We want the biaxial strain in the (11-20) plane at which Mn2SeS (R-3m) has a net spin moment per atom of 2.16 μB, with a tolerance of 0.01 μB. Each run is a PBEsol calculation in VASP 6.6.1. Runs can be done at 0, +1.2, +2.4 and +3.6 %, and at no other setting.

The first setting tried is +2.4 %, which gives 2.13 μB. This is too low. One run does not show which direction to go, so a second run is made at +3.6 %. It gives 2.16 μB. The result meets the target of 2.16 μB within the tolerance. The search stops here.